We seek, among 10 crystals of space group Pmm2, a crystal whose transverse speed of sound equals 2.170 km/s to within 0.100 km/s. Each candidate is computed in turn with PET-OMat-S in UPET.

Previously calculated values of the mean nearest-neighbour distance for all candidates are collected in the table that follows.

```
candidate	mean nearest-neighbour distance (Å)
VWC2	2.15
TaMoCN	2.21
FeCoPd2	2.62
Cu3TeSe	2.52
WMoN2	2.19
Ti2NbAl3Co2	2.59
In2Ni3Pd3Sb2	2.61
CoPtSiGe	2.39
Ti2TaPt3Rh6	2.72
MnCuAuPt	2.70
```

Among crystals of space group Pmm2, a larger mean nearest-neighbour distance has mostly gone with a lower transverse speed of sound in earlier results. The choice of candidates follows this trend.

The calculation for MnCuAuPt comes first and returns 1.952 km/s.

Next is FeCoPd2, whose mean nearest-neighbour distance of 2.62 Å is smaller. Its result is 2.151 km/s.

The result matches the target of 2.170 km/s, so this crystal is the one sought.